Matching a target shear modulus among crystals that contain antimony

The aim is to find, among 10 crystals that contain antimony, a crystal with a shear modulus of 13.13 GPa within 3.00 GPa. Candidates are calculated one after another with vdW-DF-C09 in SIESTA 5.4.2. For each candidate, the volume per atom is already available from earlier calculations.

```
candidate	structure	volume per atom (Å³)
Ga2InSbAs2	P3m1	27.27
Li3Sb	Fm-3m	17.56
Li2SbPO6	R-3	9.06
CdSb2	Pna2_1	35.06
SnSb	rock salt	29.00
InBSbP	R3m	22.12
In3AgSb2Te2	P-4m2	34.65
GaAlSb2	R3m	29.46
Li2VSbO6	R-3	9.93
BiSb	R3m	33.10
```

For crystals that contain antimony, earlier results suggest that the volume per atom and the shear modulus tend to move in opposite directions. Candidates with a larger volume per atom are therefore expected to have a lower shear modulus.

Calculating Li2VSbO6 first gives a shear modulus of 95.76 GPa.

The result lies above the target. The next candidate therefore has a larger volume per atom: In3AgSb2Te2, at 34.65 Å³, which gives 16.20 GPa.

Since the value is too high, we turn to CdSb2, with a larger volume per atom of 35.06 Å³. The result is 14.55 GPa.

That matches the target of 13.13 GPa, so this is the crystal that was sought.